## Searching among crystals that contain palladium for a crystal with a given volume per atom

I want to find, among 9 crystals that contain palladium, one with a volume per atom of 15.52 Å³ within 0.20 Å³. Each candidate is calculated separately with SevenNet-l3i5 in SevenNet 0.13.0. Below is the mean atomic mass of every candidate, known before the search.

```
candidate           mean atomic mass (u)
CoCuAgPd (P3m1)                    84.19
PdO2 (I4_1/amd)                    46.14
TiPd3 (Cu3Au type)                 91.78
NdPd2As2 (I4/mmm)                 101.38
Al2Pd9Ge (P-3m1)                   90.36
Fe7Pd6Pt (P4/mmm)                  87.47
PdSb2 (Pa-3)                      116.65
NiPd2SiGe2 (P-4m2)                 74.15
Ni2CuPdSn4 (P2/m)                  95.27
```

I choose using a trend from earlier results for crystals that contain palladium: where the mean atomic mass is higher, the volume per atom is mostly larger as well.

I start with NdPd2As2, whose volume per atom comes out as 19.52 Å³. To bring the value down I need a lower mean atomic mass, so I calculate NiPd2SiGe2 (74.15 u) and find 15.20 Å³. Linear estimate: a mean atomic mass of about 76.17 u. Among the remaining crystals CoCuAgPd is closest, with 84.19 u, and I find 15.60 Å³. This crystal is the answer, and I need no further candidates.